We searched for the biaxial strain in the (0001) plane that brings the density of Ge3N4 (P31c) to 5.147 g/cm³ within 0.010 g/cm³, using PBEsol in VASP. The possible settings are -2, -1, 0, +1 and +2 %, and no others.

A first calculation at 0 % yields 5.223 g/cm³. With the value too high and given that stretching a crystal usually lowers its density, the search continues at +1 %: 5.150 g/cm³. That is within tolerance, so no further run is needed. The search took two runs.